### A search over strain along [0001] under uniaxial stress for the wanted band gap of GdGa3O6 (R3)

Take GdGa3O6 (R3). We change its strain along [0001] under uniaxial stress until the band gap is 3.420 eV, within 0.008 eV. The calculations are r2SCAN, done in the unnamed code. There are runs at -2.4, -1.2, 0, +1.2 and +2.4 %. Those are the only settings we can use.

Start with 0 %. The value comes out at 3.467 eV. That is too high. One run does not tell us which way to go, so we try -2.4 %. It gives 3.510 eV. From a straight line through the last two runs, the target sits at roughly +2.6 %. Running at +2.4 %, the closest option, gives 3.350 eV.

We have bracketed it. The target falls between 0 % and +2.4 %. The next run is at +1.2 %, giving 3.417 eV. That result falls inside the tolerance. The search ends here, with four runs in total. For exactly 3.420 eV, interpolation between the runs points to about +1.13 %.